The task is to find which of 10 crystals that contain silver has an elastic constant C12 of 59 GPa, within 3 GPa. The elastic constant C12 is calculated for one candidate at a time with PET-OMAD-S in UPET.

Values of formation energy for each candidate, from earlier calculations, are listed below.

| candidate | formation energy (eV/atom) |
|---|---|
| GaAg2BS4 (I-4) | −0.411 |
| InAg3Au3Sn (P-6m2) | −0.081 |
| Cs2InAgI6 (P4/mmm) | −0.979 |
| LaAgSb2 (P4/nmm) | −0.743 |
| InAg2IN2 (I-4m2) | 0.522 |
| LiAg2 (CdI2 type) | −0.101 |
| ZrAgTeSe (R3m) | −0.612 |
| AgPtRh3 (R3m) | 0.096 |
| Lu4Ag2AuRu (R-3m) | −0.526 |
| Ag3Sn (Cu3Au type) | −0.034 |

Earlier results for crystals that contain silver show that those with a higher formation energy mostly have a higher elastic constant C12. This guides the choice of candidates. GaAg2BS4 is calculated first and gives 73 GPa. Too high. Moving to a lower formation energy, the next run is Lu4Ag2AuRu (formation energy −0.526 eV/atom), with a result of 76 GPa. With Lu4Ag2AuRu the deviation increased, against the expected trend. The formation energy alone does not account for the result, so further runs follow. Since the value is above the target, LaAgSb2 is chosen next for its lower formation energy of −0.743 eV/atom. It yields 58 GPa. This is the required crystal. The search is complete after three runs.